This search looks for a density of states at the Fermi level of 0.817 states/eV per atom, within 0.030 states/eV per atom, among 12 crystals that contain lead. Each candidate is calculated in turn, using PBEsol in the unnamed plane-wave code. Earlier calculations give the mean nearest-neighbour distance of every candidate. The values are listed below.

\begin{tabular}{lr}
\hline
candidate & mean nearest-neighbour distance (Å) \\
\hline
RuPbO3 (cubic perovskite) & 2.1270 \\
Y2MnCoPb2 (P-4m2) & 2.8178 \\
NbPb2BiO6 (P4/mmm) & 2.2236 \\
Sc2SnPbO6 (P4/mmm) & 2.1600 \\
ZnPb2H6 (I4/mmm) & 2.0330 \\
CdPb2H6 (I4/mmm) & 2.0898 \\
SiGe2Pb (P3m1) & 2.4918 \\
Sc2NbPbO6 (R32) & 2.0079 \\
La2MnCoPb2 (P-4m2) & 2.8672 \\
Gd2MnCoPb2 (P-4m2) & 2.8194 \\
Sr2Mn2ZnPb3 (I4mm) & 2.9020 \\
BePbAs2 (R3m) & 2.3957 \\
\hline
\end{tabular}

Among crystals that contain lead, a larger mean nearest-neighbour distance mostly goes with a higher density of states at the Fermi level. Earlier results show this, and the search uses it.

We start with Y2MnCoPb2. It gives 0.748 states/eV per atom. The result is below the target. Next is Sr2Mn2ZnPb3, whose mean nearest-neighbour distance is larger, at 2.9020 Å. It gives 0.814 states/eV per atom. This is the one that was looked for. The search stops after two runs.